## Searching point defects in crystals that contain tin for a given change in volume per atom

Which of these 9 point defects in crystals that contain tin has a change in volume per atom of 1.1 %, within 0.1 %? We find out by calculating one candidate after another with AM05 in SIESTA.

Known distances to the site's neighbours of the candidates, from earlier calculations:

```json
[
  {"candidate": "Si3Ge5Sn2", "crystal structure": "Imm2", "defect": "20% P", "mean distance to neighbours (Å)": 2.3272},
  {"candidate": "BaSnO3", "crystal structure": "cubic perovskite", "defect": "La-doped, cell of 40 atoms", "mean distance to neighbours (Å)": 2.8272},
  {"candidate": "Sn", "crystal structure": "P6_3/mmc", "defect": "3.12% P", "mean distance to neighbours (Å)": 2.7043},
  {"candidate": "Cu2ZnSnS4", "crystal structure": "I-4", "defect": "Lu-doped, cell of 32 atoms", "mean distance to neighbours (Å)": 2.5218},
  {"candidate": "SiSn", "crystal structure": "P3m1", "defect": "Sb-doped, cell of 24 atoms", "mean distance to neighbours (Å)": 2.6513},
  {"candidate": "CuSnPF", "crystal structure": "P4/mmm", "defect": "12.5% Ag", "mean distance to neighbours (Å)": 2.3877},
  {"candidate": "Au5Sn", "crystal structure": "R32", "defect": "Y-doped, cell of 24 atoms", "mean distance to neighbours (Å)": 3.0050},
  {"candidate": "SiGe5Sn2", "crystal structure": "P3m1", "defect": "5% P", "mean distance to neighbours (Å)": 2.5636},
  {"candidate": "Rb2Sn2O3", "crystal structure": "R-3m", "defect": "12.5% Bi", "mean distance to neighbours (Å)": 2.1897}
]
```

Earlier results for point defects in crystals that contain tin show that those with a larger distance to the site's neighbours mostly have a larger change in volume per atom. That guides the choice here. The first run, for Sb-doped SiSn, gives 0.4 %. The result is below the target, so we move to a larger distance to the site's neighbours. Sn with 3.12% P has 2.7043 Å and gives -1.1 %. Sn with 3.12% P went the wrong way, against the rule of thumb. The distance to the site's neighbours does not decide everything. We continue. Since that is too low, we pick a crystal with a larger distance to the site's neighbours, namely Y-doped Au5Sn at 3.0050 Å. It gives 2.1 %. A linear estimate puts the required distance to the site's neighbours at about 2.9110 Å. Among the remaining crystals La-doped BaSnO3, at 2.8272 Å, is nearest. Its result is 1.0 %. So this is the crystal we were looking for.